Here we search for the strain along [0001] under uniaxial stress that brings the transverse strain of Ga3AlN4 (P3m1) to -0.14 %, to within 0.03 %. Each trial is a calculation with PET-MAD-S 1.6 in UPET. Only -1.6, -0.8, +0.8 and +1.6 % are available as settings for the runs, and any answer must be chosen from among them.

Our first calculation, at +1.6 %, yields -0.30 %. Because the current value is too low, we need to push it the other way. Here a basic physical fact helps: a crystal that is stretched in one direction usually shrinks across it. Following it, we choose +0.8 % and obtain -0.16 %. This is close enough to -0.14 % to count as a match, so no further runs are needed. In total we made two runs.